# Screening crystals that contain tellurium for a chosen value of elastic constant C11

Among 12 crystals that contain tellurium, we look for one whose elastic constant C11 is 291 GPa, allowing 9 GPa. Each candidate's elastic constant C11 is calculated in turn using MACE-MPA-0 in MACE. We begin from the mean nearest-neighbour distances obtained in earlier calculations, shown for each candidate in the table that follows.

```json
[
  {"candidate": "Ca4Te3Se", "structure": "Pm-3m", "mean nearest-neighbour distance (Å)": 3.1510},
  {"candidate": "Ta3Te4", "structure": "P6_3/m", "mean nearest-neighbour distance (Å)": 2.8032},
  {"candidate": "BaSnTe2", "structure": "R-3m", "mean nearest-neighbour distance (Å)": 3.3271},
  {"candidate": "Pb6Te5Se", "structure": "P-3m1", "mean nearest-neighbour distance (Å)": 3.2445},
  {"candidate": "MoTeO6", "structure": "P4mm", "mean nearest-neighbour distance (Å)": 1.8764},
  {"candidate": "YAuTeO", "structure": "P3m1", "mean nearest-neighbour distance (Å)": 2.4288},
  {"candidate": "TiRuTe", "structure": "half-Heusler", "mean nearest-neighbour distance (Å)": 2.6695},
  {"candidate": "MoTe2O9", "structure": "P-3m1", "mean nearest-neighbour distance (Å)": 1.9135},
  {"candidate": "LaTiTeO2", "structure": "P4/mmm", "mean nearest-neighbour distance (Å)": 2.3888},
  {"candidate": "LiAlTe2", "structure": "R3m", "mean nearest-neighbour distance (Å)": 2.6089},
  {"candidate": "Zn5PbTe5Se", "structure": "P3m1", "mean nearest-neighbour distance (Å)": 2.6779},
  {"candidate": "HfWTe8", "structure": "P422", "mean nearest-neighbour distance (Å)": 2.8605}
]
```

To decide which candidate to try, we rely on earlier results for crystals that contain tellurium, in which those with a larger mean nearest-neighbour distance mostly have a lower elastic constant C11. The first candidate is BaSnTe2, whose elastic constant C11 comes out at 57 GPa. The value is too low. A smaller mean nearest-neighbour distance should help, so we take LaTiTeO2, whose mean nearest-neighbour distance is 2.3888 Å, and obtain 178 GPa. That is too low, so the next candidate should have a smaller mean nearest-neighbour distance: MoTeO6, with 1.8764 Å, which gives 297 GPa. We have therefore found the crystal in question and can stop here.